### Finding the pressure that gives RbAgI2 (P-3m1) a chosen minimum direct gap

Which pressure gives RbAgI2 (P-3m1) a minimum direct gap of 2.461 eV, within 0.010 eV? We find out by calculation with PBEsol in FLEUR. Only the settings 0, 1, 2, 3 and 4 GPa are open to us.

The starting point is 0 GPa. There the value is 2.201 eV. The first run used an extreme setting. Its value is too low. Only settings on one side remain. The next run uses 2 GPa. It gives 2.350 eV. The last step helped but fell short. Going on to 3 GPa gives 2.412 eV. Fitting a straight line to the last two runs gives about 3.8 GPa. So the next run is at 4 GPa. It gives 2.468 eV. This meets the target within the tolerance. The search took four runs.